Tuning the volume per atom of Bi2TeO6 (Cmce): a search over biaxial strain in the (100) plane

To find the biaxial strain in the (100) plane giving Bi2TeO6 (Cmce) a volume per atom of 13.448 Å³ (tolerance 0.020 Å³), a series of MACE-MPA-0+D3(BJ) calculations was carried out in MACE 0.3.16. The settings open to calculation are limited to -3, -2, -1 and 0 %.

Starting at 0 %, the result is 13.785 Å³. At this stage the result is too high. It is known that stretching a crystal usually gives it more volume, so the search moved to −2 %, which gave 13.453 Å³. As this is within the tolerance around the target, the search ends.